# Finding the share of Si replaced by Ge at which Si3Sn (P3m1) reaches a target volume per atom

The goal is a volume per atom of 24.61 Å³ for Si3Sn (P3m1), within 0.20 Å³, by adjusting the share of Si replaced by Ge. The runs below were done with GFN1-xTB in tblite. Of all the settings one might want, only 0, 33.3, 66.7 and 100 % can actually be computed.

At 100 % the result is 26.14 Å³. The first run used a setting at one end of the range, and its value came out too high. That leaves only the settings on one side, so the next run uses 66.7 %. It gives 25.32 Å³. The linear estimate from the last two runs is about 38 %. The nearest setting I can use is 33.3 %, and it gives 25.07 Å³. The change was in the right direction, only too small. Continuing to 0 % gives 24.13 Å³. No setting hits the target. The target of 24.61 Å³ lies between the results for 0 % and 33.3 %, which are neighbouring settings, but neither result is within tolerance. The closest is 33.3 %, with 25.07 Å³. A straight line between the two results reaches the target at about 17 %.